Which of 8 crystals that contain arsenic has a minimum direct gap of 2.61 eV, within 0.08 eV? We calculate minimum direct gap for one candidate at a time, at the TASK level with VASP. Geometry relaxation had been carried out with r2SCAN before these calculations. For every candidate, mean atomic mass is known in advance:

```
candidate          mean atomic mass (u)
Cd2GeSnAs4 (I-4)                     89
Al6AsN5 (P31m)                       26
BAs (R-3m)                           43
Al5Ga3Sb4As4 (Cm)                    71
Al5Ga3As4P4 (Cm)                     48
GaB2As3 (P3m1)                       53
AlAs (P4_2/mnm)                      51
AlIn3As2P2 (R3m)                     73
```

The choice of candidates relies on a trend from earlier results for crystals that contain arsenic: a higher mean atomic mass mostly goes with a smaller minimum direct gap. The calculation for Al5Ga3As4P4 comes first and returns 1.00 eV. Since the value is too low, Al6AsN5 is tried next, having a lower mean atomic mass of 26 u. It yields 4.53 eV. From a straight line through the two latest points, the target lies near a mean atomic mass of 38 u. We calculate BAs, at 43 u, and obtain 2.65 eV. Matching the target of 2.61 eV, this crystal is the one sought, found after three runs.